H7C11N (P2_1/c): which pressure gives a density of 1.48 g/cm³, to within 0.01 g/cm³? Calculations with MACE-MPA-0+D3(BJ) in MACE should answer this. We are restricted to 0, 1, 2 and 4 GPa. Any other setting cannot be run.

At 0 GPa the result is 1.42 g/cm³.

1 GPa next, because the value is too low and pressure raises the density. Result: 1.49 g/cm³.

That meets the target of 1.48 g/cm³ within tolerance. No further runs needed.

Interpolated between runs: 1.48 g/cm³ exactly at roughly 0.86 GPa.